At which pressure does the change in volume per atom of TiNi2Sn (Heusler) reach -4.066 %, within 0.100 %? Calculations with PBEsol in GPAW 26.7.0 answer this. The available settings are limited to 2, 4, 6 and 8 GPa.

The first run, at 2 GPa, gives -1.101 %.

The first run used an end setting. Its result is too high. So the remaining candidates all lie on one side. The run at 4 GPa comes next. It yields -2.137 %.

By a straight line through the last two results, the target lies at about 7.7 GPa. The nearest setting available is 8 GPa. There the result is -4.045 %.

This meets the target of -4.066 %. The search took three runs.